Screening crystals that contain cadmium for a wanted minimum direct gap

We have 8 crystals that contain cadmium and want the one whose minimum direct gap is 2.8 eV, within 0.1 eV. Each candidate gets its own MS1 calculation in VASP, one after another.

The earlier calculations give us the mean nearest-neighbour distance of every candidate, as the table shows:

```
candidate   structure  mean nearest-neighbour distance (Å)
CdSiAs2         I-42d                                 2.44
Li2CdSiTe4      I-42m                                 2.62
BeCd3S4         I-42m                                 2.29
MgCdS2           P3m1                                 2.48
CdCu2SiTe4      I-42m                                 2.59
ZnCd3S4         I-42m                                 2.43
CdSiP2          I-42d                                 2.34
TiCdN2          I-42d                                 2.02
```

We lean on earlier results for crystals that contain cadmium here, which show that those with a larger mean nearest-neighbour distance mostly have a smaller minimum direct gap.

1. The first candidate is ZnCd3S4, with a minimum direct gap of 1.7 eV.
2. Since that is too low, TiCdN2, with a smaller mean nearest-neighbour distance of 2.02 Å, is next. Result: 2.8 eV.

This is the one we wanted, and the search ends after two runs.